# A search among films that contain tin for a chosen surface energy

PBE calculations in VASP, done one candidate at a time, are used to find which of 11 films that contain tin has a surface energy within 0.05 J/m² of 1.10 J/m².

From earlier calculations we already know the mean nearest-neighbour distance of every candidate, as the following table shows.

| candidate | crystal structure | film | mean nearest-neighbour distance (Å) |
|---|---|---|---|
| Ni3CuSn2(001) | Immm | 19.1 Å | 2.54 |
| SnSe2(001) | Fd-3m | 11.1 Å | 2.69 |
| SrSnSe2(11-20) | R-3m | 8.8 Å | 2.85 |
| Sn2Pb3Se3S2(11-20) | R-3m | 8.6 Å | 2.76 |
| Ni2CuSn(100) | Ama2 | 4.3 Å | 2.52 |
| LaPdRuSn2(100) | I-4m2 | 8.9 Å | 2.68 |
| CuAuSn2(10-10) | P-3m1 | 3.7 Å | 2.66 |
| Na4SnS4(001) | P-42_1c | 7.0 Å | 2.59 |
| TiCo2Sn(110) | Heusler | 8.6 Å | 2.48 |
| SnO2(001) | Pa-3 | 10.3 Å | 2.06 |
| ZnFeNiSn(110) | P4mm | 4.3 Å | 2.48 |

For films that contain tin, earlier results suggest that the surface energy is mostly lower where the mean nearest-neighbour distance is larger. We use this as a guide.

The first candidate is Ni3CuSn2(001), and its surface energy comes out as 0.79 J/m². The result is too low. Going to a smaller mean nearest-neighbour distance leads us to TiCo2Sn(110) (mean nearest-neighbour distance 2.48 Å), with a result of 1.62 J/m². We next take Ni2CuSn(100), whose mean nearest-neighbour distance of 2.52 Å is closest to the linear estimate of 2.52 Å from the last two results. It gives 1.09 J/m². This crystal therefore meets the target of 1.10 J/m², and the search is complete.